Here we look for a pressure that brings the static permittivity of Si2GeSn3N8 (Cm) to 20.4. The tolerance is 0.3. The runs use r2SCAN in the unnamed code. Only a fixed set of settings can be run: 0, 2.5, 5 and 10 GPa.

At 10 GPa, the first run gives 17.4. The first run sat at one end of the settings, and the value was too low. There is nowhere to go but the other way. So the next run uses 5 GPa, which gives 18.8.

A straight line through the last two runs reaches the target at about −0.7 GPa. The nearest available setting is 0 GPa. It gives 21.2. The linear estimate from the last two runs is about 1.7 GPa. The nearest setting is 2.5 GPa. There we get 19.8. So no setting hits the target. The target, 20.4, falls between the results for 0 GPa and 2.5 GPa, two neighbouring settings, but both miss by more than the tolerance. The best we have is 2.5 GPa, which gives 19.8. A straight line between the two results would reach the target near 1.4 GPa.